### Which of the crystals of two elements reaches the wanted maximum zone-centre phonon frequency without LO shift?

We calculate the maximum zone-centre phonon frequency without LO shift of 12 crystals of two elements one by one with rSCAN in VASP until one reaches 417.2 cm⁻¹ within 10.0 cm⁻¹.

The following table collects the volume per atom of the candidates from earlier calculations.

```
candidate    structure  volume per atom (Å³)
TiC        zinc blende                  13.1
InSb       zinc blende                  35.3
PbS          rock salt                  26.4
YSe          rock salt                  23.8
AgCl         rock salt                  21.2
MgF2          fluorite                   9.8
GaAs          wurtzite                  22.8
CdTe       zinc blende                  35.4
AlCo         CsCl type                  11.2
InP           wurtzite                  25.7
ScN          rock salt                  11.4
NbAs            I4_1md                  17.7
```

The choice follows a trend from earlier results for crystals of two elements: where the volume per atom is larger, the maximum zone-centre phonon frequency without LO shift is mostly lower. We start with CdTe, which gives 136.6 cm⁻¹. The last value lies below the target, so the next candidate needs a smaller volume per atom. We choose NbAs (17.7 Å³), which gives 268.0 cm⁻¹. To bring the value up, we take AlCo, a crystal with a smaller volume per atom of 11.2 Å³. The result is 346.1 cm⁻¹. The result is too low, so we move to a crystal with a smaller volume per atom: MgF2, with 9.8 Å³. It gives 417.8 cm⁻¹. This crystal is the one the search looks for, so it ends here.